## Finding the share of O replaced by N that gives Mg2SiO4 (P-3m1) a chosen lattice parameter c

The target is a lattice parameter c of 4.8233 Å for Mg2SiO4 (P-3m1), with a tolerance of 0.0020 Å. Runs with SevenNet-0 in SevenNet are made at different values of the share of O replaced by N until it is met. The accessible settings are limited to 0, 3.12, 6.25 and 12.5 %.

A first run at 6.25 % gives 4.8443 Å. Since the value is too high and one run gives no trend, a further run follows at 3.12 %. It gives 4.8314 Å. Drawing a straight line through the two latest points places the target near 1.2 %. The run is made at 0 %, the nearest available setting, and gives 4.8234 Å. At 0 %, the value of 4.8234 Å lies close enough to 4.8233 Å. The search is complete after three runs.